# The mean nearest-neighbour distance of SrCl2 (fluorite) as a function of biaxial strain in the (001) plane

In this example, runs with LDA in ABINIT are made at different settings of biaxial strain in the (001) plane until the mean nearest-neighbour distance of SrCl2 (fluorite) lies within 0.0040 Å of 2.9327 Å. Calculations are available only at the following settings: -4.5, -3, -1.5 and 0 %.

A first calculation at 0 % gives 2.9441 Å. The current value is too high, and stretching a crystal usually moves its atoms apart. Accordingly, -3 % is chosen next. It gives 2.9060 Å.

A straight line through the last two points puts the target near -0.9 %. We run at -1.5 %, the nearest available setting, and obtain 2.9244 Å. Thus no setting qualifies. The target of 2.9327 Å is bracketed by -1.5 % and 0 %, adjacent in the list of settings, and both fall outside the tolerance. Closest: -1.5 %, with 2.9244 Å. Linear interpolation between the two results: about -0.9 %.

In order of execution, the runs described above are as follows.

| strain (%) | mean nearest-neighbour distance (Å) |
|---|---|
| 0 | 2.9441 |
| -3 | 2.9060 |
| -1.5 | 2.9244 |